Here we search 9 crystals of space group P2_1/c for a band gap of 2.79 eV, allowing 0.20 eV. The calculations use r2SCAN+rVV10 in the unnamed code and treat one candidate at a time. We already know the mean atomic mass of each crystal, and the table gives these values.

| candidate | mean atomic mass (u) |
|---|---|
| AgO | 62 |
| As2O3 | 40 |
| SnBr4 | 88 |
| TiO2 | 27 |
| CuF2 | 34 |
| ScOF | 27 |
| KHCO3 | 17 |
| WO3 | 58 |
| GaI3 | 113 |

In earlier results for crystals of space group P2_1/c, crystals whose mean atomic mass is higher mostly have a band gap that is smaller. This gives us a reasonable order in which to try the candidates.

The calculation for GaI3 comes first and gives 2.46 eV. We are below the target, and a crystal with a lower mean atomic mass comes next: SnBr4, at 88 u. Its result is 2.90 eV. With this, the target of 2.79 eV is met, and the search among the crystals ends.